The question is which of 14 silicon-doped crystals has a maximum gap near the Fermi level of 1.0 eV, to within 0.1 eV. The maximum gap near the Fermi level is calculated for one candidate at a time with VASP 6.6.1 at the PBEsol level.

The table below lists the distance to the site's neighbours of each candidate, taken from calculations carried out previously.

| candidate | crystal structure | defect | mean distance to neighbours (Å) |
|---|---|---|---|
| Mg2TiGeO6 | R3 | Si-doped, cell of 40 atoms | 1.828 |
| Al2GaN3 | Cmc2_1 | Si-doped, cell of 24 atoms | 1.777 |
| AlInS3 | R-3 | Si-doped, cell of 30 atoms | 2.368 |
| Sc2Al3GaN6 | Amm2 | Si-doped, cell of 24 atoms | 2.452 |
| YGa3N4 | P3m1 | Si-doped, cell of 32 atoms | 1.803 |
| AlGaAsP | P3m1 | Si-doped, cell of 36 atoms | 2.400 |
| NaInSe2 | R-3m | Si-doped, cell of 28 atoms | 2.572 |
| AlGa5Sb6 | P3m1 | Si-doped, cell of 36 atoms | 2.419 |
| HfPN3 | Amm2 | Si-doped, cell of 30 atoms | 1.771 |
| AlGa2As2P | I-4m2 | Si-doped, cell of 30 atoms | 2.380 |
| AlInAsP | R3m | Si-doped, +3% biaxial strain in the (0001) plane, cell of 28 atoms | 2.530 |
| AlN | zinc blende | Si-doped, cell of 32 atoms | 2.265 |
| Mg2GeO4 | spinel | Si-doped, cell of 56 atoms | 1.679 |
| HfO2 | P2_1/c | Si-doped, cell of 24 atoms | 2.022 |

In earlier results for silicon-doped crystals, the distances to the site's neighbours and maximum gaps near the Fermi level have mostly moved in opposite directions, a larger distance to the site's neighbours usually meaning a smaller maximum gap near the Fermi level. The selection follows this pattern.

First in line is Si-doped YGa3N4, with a calculated maximum gap near the Fermi level of 1.2 eV.

Being too high, the result points towards a larger distance to the site's neighbours. The choice falls on Si-doped Mg2TiGeO6 (1.828 Å), which gives 3.4 eV.

Contrary to the rule of thumb, Si-doped Mg2TiGeO6 has moved away from the target, and so the distance to the site's neighbours cannot be the only factor. We carry on with the remaining candidates. Being too high, the result points towards a larger distance to the site's neighbours. The choice falls on Si-doped Sc2Al3GaN6 (2.452 Å), which gives 0.6 eV.

On a linear estimate from the last two results, the target corresponds to a distance to the site's neighbours of roughly 2.363 Å. The closest remaining candidate is Si-doped AlInS3, at 2.368 Å, which yields 1.0 eV.

As the value lies within the tolerance of the target, this crystal is the one sought, found after four runs.